At which biaxial strain in the (11-20) plane does the volume per atom of InN (wurtzite) reach 15.88 Å³, within 0.03 Å³? Calculations with PW91 in Quantum ESPRESSO 7.5 answer this. The data set covers -2.25, -1.5, -0.75 and 0 % and no other settings.

The first run, at 0 %, gives 16.07 Å³.

So far the result is too high. We know that stretching a crystal usually gives it more volume. This points to -1.5 %, which gives 15.80 Å³.

A straight line through the last two runs reaches the target at about -1.06 %. The nearest available setting is -0.75 %. It gives 15.93 Å³.

The search ends without a match. The target, 15.88 Å³, falls between the results for -1.5 % and -0.75 %. These are neighbouring settings, but neither is close enough. -0.75 % comes closest, at 15.93 Å³. Linear interpolation puts the target near -1.04 %.